### Search among crystals of four elements for a given minimum direct gap

Target: a minimum direct gap of 3.464 eV within 0.100 eV. Candidates: 9 crystals of four elements. Calculations: PBEsol, VASP, one at a time. Values of mean nearest-neighbour distance from earlier calculations are as follows.

| candidate | mean nearest-neighbour distance (Å) |
|---|---|
| Mg6WTeO12 (R-3) | 1.953 |
| BaCa2AsP (P4mm) | 2.843 |
| Zn3PbTe2Se2 (Pm) | 2.567 |
| ScTaPb2O6 (C2/m) | 2.121 |
| Cs2ScCuCl6 (P-3m1) | 2.709 |
| Zr2HfTiSe8 (Amm2) | 2.550 |
| Ba2SrZr3O9 (Pmm2) | 2.228 |
| Sc6GaInN8 (C2/m) | 2.187 |
| Lu2YAlO6 (R-3) | 2.015 |

Among crystals of four elements, a larger mean nearest-neighbour distance has mostly gone with a smaller minimum direct gap in earlier results. The choice of candidate follows this trend.

First, Zr2HfTiSe8. Result: 0.522 eV. Since the last result is too low, the next candidate has a smaller mean nearest-neighbour distance: Mg6WTeO12, at 1.953 Å, giving 3.474 eV. This crystal is the one sought, and the search ends.